# Pressure needed to reach a target density for TiCoSb (half-Heusler)

Using SIESTA with AM05, we look for the pressure at which the density of TiCoSb (half-Heusler) comes to 7.827 g/cm³, to within 0.020 g/cm³. At settings other than 0, 2, 4 and 8 GPa, no runs can be done.

At 0 GPa, the first run gives 7.718 g/cm³. The value so far is too low. Since pressure raises the density, the next run moves to 4 GPa, which gives 7.907 g/cm³. A straight line through the last two runs reaches the target at about 2.3 GPa. The nearest available setting, 2 GPa, gives 7.816 g/cm³. This falls within the tolerance, so the search for 7.827 g/cm³ ends with three runs.

Run log, in chronological order:

\begin{tabular}{lr}
\hline
pressure (GPa) & density (g/cm³) \\
\hline
0 & 7.718 \\
4 & 7.907 \\
2 & 7.816 \\
\hline
\end{tabular}